# Zn6Te5S (Cm): setting the volume per atom by way of the biaxial strain in the (010) plane

The question here is at which biaxial strain in the (010) plane the volume per atom of Zn6Te5S (Cm) reaches 28.40 Å³, within 0.05 Å³, and we answer it with PBE calculations in GPAW 26.7.0. Now, runs can be done at -1, 0, +1 and +2 %, but not at any other setting.

Beginning at 0 %, the result is 27.64 Å³. What we have so far is too low. Physics helps here: stretching a crystal usually gives it more volume. Following that, the next setting is +1 %, and it gives 28.00 Å³. The linear estimate from the last two runs is about +2.1 %. We take +2 %, as close as we can get, which gives 28.37 Å³. That result is within the tolerance, and the search ends.